Our task is to find the strain along [110] under uniaxial stress at which AlAs (zinc blende) has a transverse strain of 0.789 %, within 0.080 %. We shall do this by running SevenNet-l3i5 calculations in SevenNet. Each calculation has to use one of the settings listed here: -3, -1.5, +1.5 and +3 %.

At +1.5 %, the first run comes out at -0.428 %. So far the value is too low. Since a crystal that is stretched in one direction usually shrinks across it, the next setting to try is -3 %, which gives 0.828 %.

That is close enough to the target of 0.789 %, and we can stop. If we interpolate between runs, the value would be exactly 0.789 % at roughly -2.86 %.